The question is at which pressure the mean nearest-neighbour distance of TiC (rock salt) reaches 2.1039 Å, within 0.0010 Å. Calculations with LDA in Quantum ESPRESSO answer it. Runs are possible only at the following settings: 0, 4, 8 and 12 GPa.

The first run is made at 0 GPa. It gives 2.1311 Å. Status: the value is too high. Known relation: pressure usually brings the atoms closer together. Next setting: 4 GPa. Result: 2.1213 Å. Drawing a straight line through the last two runs puts the target at about 11.1 GPa. The run is made at 12 GPa, as close as possible. It gives 2.1035 Å. The tolerance is met. The search concludes with three runs in total.